## Finding the biaxial strain in the (100) plane that gives In2Ag9Au (P4/mmm) a desired density

Suppose we need the density of In2Ag9Au (P4/mmm) to be 11.235 g/cm³, within 0.020 g/cm³. Calculations with PBEsol in VASP tell us which biaxial strain in the (100) plane achieves this. Calculations are available only at the following settings: -2.4, -1.2, 0, +1.2 and +2.4 %.

Starting at 0 %, the result is 11.129 g/cm³.

The value so far is too low. Since stretching a crystal usually lowers its density, the next setting to try is −2.4 %, which gives 11.318 g/cm³.

The last two runs, joined by a straight line, suggest about −1.3 %. We therefore try −1.2 %, the nearest available setting, which gives 11.236 g/cm³.

This is within the tolerance, so the search ends here after three runs.

For reference, all of the runs discussed so far are collected in the following table in the order in which they were made.

<table>
<tr><th>strain (%)</th><th>density (g/cm³)</th></tr>
<tr><td>0</td><td>11.129</td></tr>
<tr><td>−2.4</td><td>11.318</td></tr>
<tr><td>−1.2</td><td>11.236</td></tr>
</table>